Search over biaxial strain in the (001) plane for a target volume per atom in CsPbCl3 (cubic perovskite)

For CsPbCl3 (cubic perovskite), the biaxial strain in the (001) plane is adjusted until the volume per atom comes to 36.538 Å³, within 0.100 Å³. The volume per atom is calculated with PBE in Quantum ESPRESSO. Runs are available only at -1.6, -0.8, 0, +0.8 and +1.6 %.

The first setting is -0.8 %. It gives 37.039 Å³.

The last result was too high. The next setting was chosen on the side indicated by a known effect. That effect is that stretching a crystal usually gives it more volume. With -1.6 %, the value is 36.547 Å³.

This value lies close enough to the target of 36.538 Å³. The search is complete.